Selecting from crystals of three elements by elastic constant C44

Calculations with LDA in SIESTA 5.4.2 are used to find which of 14 crystals of three elements has an elastic constant C44 of 89 GPa to within 6 GPa, treating one candidate at a time.

For each candidate, the volume per atom has already been calculated. The values are as follows.

| candidate | structure | volume per atom (Å³) |
|---|---|---|
| Ga2Ge2Se5 | P-3m1 | 21.5 |
| Mg2PBr | R3m | 26.4 |
| SiSn6O8 | F-43m | 17.6 |
| B2SbAs | P-4m2 | 15.6 |
| Li2InPb | Heusler | 19.4 |
| Li2AlPd | F-43m | 13.4 |
| Zn2TeSe | R3m | 25.0 |
| InAgO | P4/mmm | 16.4 |
| SrGeO3 | cubic perovskite | 10.9 |
| MgCd2Se3 | P3m1 | 26.5 |
| BaWO3 | cubic perovskite | 12.8 |
| KLiSe | P4/nmm | 22.5 |
| ScInN2 | P4/mmm | 11.7 |
| ZrMoN2 | P-3m1 | 10.7 |

The choice of the next candidate is guided by earlier results for crystals of three elements, in which a larger volume per atom is mostly accompanied by a lower elastic constant C44.

Beginning with KLiSe, the calculation yields an elastic constant C44 of 15 GPa. As the value is too low, a candidate with a smaller volume per atom is selected, namely InAgO, with 16.4 Å³. Its result is 4 GPa. The result for InAgO departs from the expected trend and lies further from the target. This indicates that the volume per atom alone does not govern the outcome. The search proceeds nonetheless. To bring the result up, a candidate with a smaller volume per atom is needed. The next calculation is for ZrMoN2, with a volume per atom of 10.7 Å³, and gives 245 GPa. Joining the last two results by a straight line places the target near a volume per atom of 14.4 Å³. Among the candidates left, Li2AlPd (13.4 Å³) is the closest, and its calculation yields 58 GPa. A straight line through the last two results puts the target at a volume per atom of about 13.0 Å³. Of the remaining candidates, BaWO3 comes closest (12.8 Å³), and it gives 89 GPa. This satisfies the tolerance, so the crystal is the one sought. The search required five runs in total.